Our aim is to tune the pressure until the lattice parameter a of Si5SnC6 (C2) equals 9.90 Å within 0.01 Å, with every step computed using r2SCAN in VASP 6.6.1. A run is possible at each of 0, 5, 10, 15 and 20 GPa, and these are the only settings we can use.

At 0 GPa, the initial run gives a value of 9.97 Å. The result up to this point is too high. It is known that pressure usually shortens the lattice parameters, so the setting has to be shifted accordingly, and with 10 GPa the calculation gives 9.83 Å.

From the last two points, a straight line hits the target at about 5.0 GPa. Running at 5 GPa, as close as the settings allow, yields 9.90 Å. This meets the target of 9.90 Å within the tolerance, and so the search is finished.